Which of 11 crystals of space group Immm that contain nickel has a density of states near the Fermi level of 0.293 states/eV per atom (tolerance 0.050 states/eV per atom)? Candidates are evaluated sequentially with PBE in VASP 6.6.1.

Previously calculated mean nearest-neighbour distances for all candidates are as follows.

| candidate | mean nearest-neighbour distance (Å) |
|---|---|
| Ni2Ru3 | 2.54 |
| Ni2RuSi6 | 2.37 |
| VNi2 | 2.52 |
| Al2Ni | 2.55 |
| NiIr2Si6 | 2.39 |
| CoNi2Si6 | 2.33 |
| Ni2Cu3 | 2.49 |
| NiRu2Si6 | 2.35 |
| ZrNiGe2 | 2.48 |
| Ni2Pt | 2.58 |
| Sr3Ni2O5 | 2.12 |

Candidates are ordered using a trend found earlier for crystals of space group Immm that contain nickel, in which a larger mean nearest-neighbour distance mostly goes with a higher density of states near the Fermi level. For ZrNiGe2, the first candidate, the calculated density of states near the Fermi level is 0.563 states/eV per atom. The next candidate, NiIr2Si6, has a smaller mean nearest-neighbour distance of 2.39 Å, chosen because the last result was too high. Its result is 0.253 states/eV per atom. This crystal is therefore identified as the one sought, and no further candidates are examined.